We determine the share of Os replaced by Ni at which AlOs (CsCl type) attains a volume per atom of 12.62 Å³ to within 0.09 Å³, using rSCAN in VASP. The accessible settings are restricted to 0, 25, 50, 75 and 100 %.

The first run, at 75 %, gives 12.23 Å³.

With the result below the target and only one point available, a run at 50 % tests the direction. It returns 12.66 Å³.

This lies within the tolerance, and the search ends after two runs.

Linear interpolation places exactly 12.62 Å³ at roughly 52.3 %.